So we have 8 crystals that contain tungsten to pick from. Target volume per atom: 12.173 Å³, tolerance 0.200 Å³. Calculations are PBEsol in VASP 6.6.1, one crystal at a time. For each candidate we already know the mean atomic mass. Here it is:

| candidate | structure | mean atomic mass (u) |
|---|---|---|
| Zr4WC5 | R-3m | 61 |
| ZrW2C3 | P-3m1 | 82 |
| W3Mo2Si10 | C2/m | 68 |
| Li4V2WMoO8 | P-1 | 34 |
| PdWGe | P-62m | 121 |
| AgW | CsCl type | 146 |
| NbWSi2 | Pmc2_1 | 83 |
| Al2W3 | C2/m | 121 |

Here is a useful trend. Among crystals that contain tungsten, when the mean atomic mass is higher, the volume per atom is mostly larger too. Earlier results show this. We follow it.

Let's begin with W3Mo2Si10. We get 13.344 Å³. Above target. Next is Zr4WC5, whose mean atomic mass is lower, at 61 u. We get 12.146 Å³. That is within the tolerance of the target. So we have found it, after two runs.